The aim of this series of runs is to find the share of Mg replaced by Cd at which the mean nearest-neighbour distance of MgZnO2 (P3m1) reaches 2.0103 Å, within 0.0030 Å. Each run is a SevenNet-0 calculation in SevenNet 0.13.0. Runs can be carried out at 0, 33.3, 66.7 and 100 % and at no other settings.

Starting at 66.7 %, the value obtained is 2.0285 Å.
The result is too high, but one run cannot show which way the setting should change, so the next calculation is done at 0 %. It gives 1.9976 Å.
Drawing a straight line through the two most recent results puts the target at about 27 %. The closest setting that can be used is 33.3 %, which gives 2.0110 Å.
The target is reached at 33.3 %, with 2.0110 Å. This took three runs in all.